**Target change in volume per atom: a search among point defects in crystals that contain selenium**

The question is which of 12 point defects in crystals that contain selenium has a change in volume per atom of -0.91 %, within 0.08 %. We calculate the change in volume per atom one candidate at a time with SevenNet-0+D3(BJ) in SevenNet. The distance to the site's neighbours for each candidate is already known from earlier calculations:

```
candidate	crystal structure	defect	mean distance to neighbours (Å)
SbSeI	P2_1/c	S-doped, cell of 36 atoms	2.5475
WTeSe	P6_3mc	P-doped, cell of 24 atoms	2.4276
Hf3SeS5	P3m1	Nb-doped, cell of 36 atoms	2.5002
GaSe	R3m	Ge-doped, cell of 28 atoms	2.4719
WMo3Se2S6	P3m1	16.7% P	2.4409
ZrHf2Se6	P-3m1	16.7% P	2.5908
ZnSe2	Pa-3	Sb-doped, cell of 24 atoms	2.6574
HfSe2	CdI2 type	I-doped, cell of 27 atoms	2.9151
Mo4Te3Se2S3	P3m1	I-doped, cell of 36 atoms	2.7109
Sb2TeSe2	R3m	P-doped, cell of 35 atoms	2.8589
BiSb3Te4Se2	Cm	Pb-doped, cell of 30 atoms	3.1562
MnBi2Te2Se2	Cm	S-doped, cell of 28 atoms	2.7703
```

For point defects in crystals that contain selenium, earlier results point to a trend: the distance to the site's neighbours and the change in volume per atom mostly rise together. So a larger distance to the site's neighbours suggests a larger change in volume per atom, and we pick accordingly.

1. First up is Ge-doped GaSe, with a change in volume per atom of -0.53 %.
2. Since the value is too high, we try P-doped WTeSe, which has a smaller distance to the site's neighbours of 2.4276 Å. Result: -1.20 %.
3. The straight line through the two most recent results hits the target at about 2.4468 Å in distance to the site's neighbours. Nearest remaining is WMo3Se2S6 with 16.7% P, at 2.4409 Å, giving -0.88 %.

The search is done, since this crystal is the match. Total: three runs.